To determine the pressure at which Ti (fcc) attains a Drude plasma energy of 5.884 eV, within 0.030 eV, a series of r2SCAN calculations was carried out in the unnamed plane-wave code. Calculations are available only at 0, 4, 8 and 12 GPa, so the search is confined to these settings.

A first run at 0 GPa produces 5.641 eV.

With the first run placed at one end of the range of settings and its result too low, the remaining candidates all lay on one side, and the following run, at 4 GPa, gave 5.888 eV.

This lies within the tolerance, and the search ended there.

The runs suggest, on interpolation, that exactly 5.884 eV is reached at about 3.94 GPa.